Question: which strain along [111] under uniaxial stress brings the phonon-limited electron mobility at 300 K across the stress of Be2C (antifluorite) to 2197.1 cm²/(V s), within 5.0 cm²/(V s)? Method: PBEsol in Quantum ESPRESSO. For the mobility, the bands were fitted to HSE06 in VASP, and the electron–phonon couplings come from a GGA in Quantum ESPRESSO. Calculations can be run at -0.8, 0, +0.8 and +1.6 % and at no other settings.

The first calculation is done at -0.8 %. It gives 2222.0 cm²/(V s). The first run sat at the edge of the available settings. It came out too high. Settings on only one side are left to try. The run with +0.8 % gives 2182.6 cm²/(V s). A straight line through the last two runs reaches the target at about +0.21 %. The nearest available setting is 0 %. It gives 2195.5 cm²/(V s). That is within the allowed distance from 2197.1 cm²/(V s). The search is complete.